The question is which of 8 crystals of two elements has a minimum direct gap of 0.682 eV, within 0.100 eV. The minimum direct gap is calculated for one candidate at a time with RPBE in GPAW. Structural relaxation had been performed separately, with PBE, before the values reported here were computed. For all candidates, the mean atomic mass is available beforehand, as listed below.

| candidate | structure | mean atomic mass (u) |
|---|---|---|
| SnC | P6_3mc | 65 |
| WSe3 | P4/ncc | 105 |
| PtS | P4_2/mmc | 114 |
| AlN | wurtzite | 20 |
| BN | zinc blende | 12 |
| AlSb | zinc blende | 74 |
| SiC | P6_3mc | 20 |
| FeSi | P2_13 | 42 |

The choice of the next candidate is guided by earlier results for crystals of two elements, in which a higher mean atomic mass is mostly accompanied by a smaller minimum direct gap.

The first candidate is SiC, with a calculated minimum direct gap of 2.926 eV. As the value is too high, a candidate with a higher mean atomic mass is selected, namely SnC, with 65 u. Its result is 0.708 eV. The result matches the target of 0.682 eV within the tolerance, so this crystal is the one sought, found after two runs.